Problem: at which biaxial strain in the (001) plane does the volume per atom of MoAs (I4_1md) reach 15.99 Å³, within 0.01 Å³? We answer this with calculations using PET-OMAD-S in UPET 0.3.1. Only the settings -1, -0.5, 0, +0.5 and +1 % are available for the calculations.

Step 1: run at −1 %. The value is 15.74 Å³. The value so far is too low. We know that stretching a crystal usually gives it more volume. This tells us which side to search. The next setting is −0.5 %, and it gives 15.80 Å³. The linear estimate is +1.08 %. Of the available settings, +1 % is nearest. It yields 15.99 Å³. This lies within the tolerance, so we are done.